A minimum direct gap of 0.98 eV, with a tolerance of 0.08 eV, is to be found among 9 crystals that contain aluminium. Each candidate is calculated separately with revPBE+D3(BJ) in CP2K. Structural relaxation was done separately with PBE, and the relaxed structures were used as input.

The known values of mean atomic mass for all candidates are given in the following table.

| candidate | structure | mean atomic mass (u) |
|---|---|---|
| AlGa5N6 | Cm | 38 |
| Al2GaIn2P5 | R3m | 51 |
| Al2AsP | R3m | 40 |
| LaAl2BiO6 | R32 | 50 |
| AlGaO3 | R-3 | 29 |
| Al2GaN3 | P6_3mc | 28 |
| AlGaIn3N5 | Cm | 51 |
| AlH3 | R-3c | 8 |
| InAlN2 | P3m1 | 42 |

Earlier results for crystals that contain aluminium indicate that those with a higher mean atomic mass mostly have a smaller minimum direct gap, and the choice was guided by this. Starting with Al2AsP, a value of 2.12 eV is found. This is too high, so a crystal with a higher mean atomic mass is taken next: Al2GaIn2P5, with a mean atomic mass of 51 u. It gives 1.02 eV. This crystal is thus the one that was sought, found after two runs.